At which biaxial strain in the (10-10) plane does CoNiSi4 (R-3m) have a volume per atom of 13.47 Å³? A deviation of up to 0.02 Å³ is accepted. The search uses PBE calculations run in VASP. The set of accessible settings is limited to 0, +1, +2 and +3 %.

Run 1: 0 %. Result: 13.01 Å³. The last result was too low. It follows from physics that stretching a crystal usually gives it more volume. The search accordingly proceeds to +2 %. The run gives 13.32 Å³. A linear estimate from the last two runs gives about +3.0 %. The closest setting available is +3 %. The run there gives 13.48 Å³. The condition is fulfilled. No further runs are needed.